PET-OMat-S calculations in UPET are used to find the biaxial strain in the (0001) plane that gives GaCuS2 (P3m1) a mean nearest-neighbour distance of 2.2636 Å. A result within 0.0010 Å counts as a match. Only -2, -1, 0, +1 and +2 % can be used as settings.

The first run, at +2 %, gives 2.2769 Å. The last result was too high. The choice of the next setting follows from the fact that stretching a crystal usually moves its atoms apart. That setting is +1 %. It yields 2.2702 Å. By a straight line through the last two results, the target lies at about 0.0 %. 0 % is the nearest setting that can be used. It gives 2.2633 Å. This lies close enough to the target of 2.2636 Å. The search stops after three runs.